Screening crystals of space group Aem2 for a chosen effective electron mass

Among 10 crystals of space group Aem2, we look for an effective electron mass of 1.120 mₑ within 0.040 mₑ. Candidates are run one after another, with PBEsol in VASP. We already have the minimum direct gap of every candidate from earlier calculations. The table shows them.

```
candidate	minimum direct gap (eV)
LaMgAlO4	2.600
Al2Ga2SbAs2P	0.716
LaMgScO4	3.553
In2CdSe4	0.653
GaH3NF3	5.537
ZnIn2Se4	0.845
AlIn3AsP3	0.844
CaIn2Se4	1.389
LaLuMgO4	4.027
GaInHgS4	0.806
```

Among crystals of space group Aem2, minimum direct gap and effective electron mass mostly rise together: a larger minimum direct gap tends to mean a larger effective electron mass. This guides our choice.

The search begins with Al2Ga2SbAs2P. The result is 0.145 mₑ. Since the result is too low, the next candidate has a larger minimum direct gap: LaLuMgO4, at 4.027 eV, giving 1.242 mₑ. Fitting a straight line to the last two results points to about 3.659 eV in minimum direct gap. Among those left, LaMgScO4 is nearest with 3.553 eV. Its result is 1.095 mₑ. This is the crystal we wanted. We stop here.